The question was which of 8 films that contain magnesium had an electron affinity of 3.291 eV, within 0.080 eV. It was answered by TPSS calculations in VASP, one candidate after another. The crystal structures had been relaxed with PBE before these calculations.

For each candidate, the band gap from earlier calculations is given here.

```
candidate,crystal structure,film,band gap (eV)
MgF2(001),rutile,10.8 Å,6.344
MgO(10-10),wurtzite,11.5 Å,2.946
MgSiO3(0001),R-3,18.3 Å,4.287
Mg5TeSe3S(100),Imm2,8.6 Å,2.249
MgSiN2(110),I-42d,8.2 Å,2.588
MgTi2O5(010),Cmcm,9.8 Å,2.561
MgZnO2(11-20),P3m1,9.9 Å,2.151
Mg2PCl(11-20),P3m1,7.9 Å,1.758
```

In earlier results for films that contain magnesium, those with a larger band gap mostly had a smaller electron affinity, and this trend guided the search.

The search began with MgO(10-10), whose electron affinity came out as 2.426 eV. Since the value was too low, Mg2PCl(11-20) was calculated next, as its band gap of 1.758 eV was smaller. The result was 3.243 eV. This crystal satisfied the target within the tolerance, and no further candidates were checked.